Objective: a volume per atom of 7.98 Å³ ± 0.02 Å³ for Si3GeO8 (Pmmm), reached by adjusting the pressure. Method: PBEsol, run in VASP. Runs can only be made at the following settings: 0, 5, 10 and 15 GPa.

The initial calculation is made at 0 GPa and returns 8.25 Å³. The result so far is too high, and pressure lowers the volume per atom. On that basis the search continues with 5 GPa, which returns 8.11 Å³.

The last two runs, joined by a straight line, point to roughly 9.6 GPa. Run at 10 GPa: 7.98 Å³. This agrees with the target within tolerance, which ends the search.